Search over pressure for a chosen density of Ta3As5 (Pmmm)

Aim of these runs: find the pressure at which the density of Ta3As5 (Pmmm) comes to 12.023 g/cm³ within 0.040 g/cm³. Method: PET-MAD-S 1.6, program: UPET. My calculations are restricted to 0, 4, 8 and 12 GPa, so the answer has to come from those runs.

Run 1, at 8 GPa, gives 11.759 g/cm³. Pressure raises the density. With the current value too low, that points me to 12 GPa, and the run there gives 12.031 g/cm³. This is close enough to 12.023 g/cm³, and the search ends.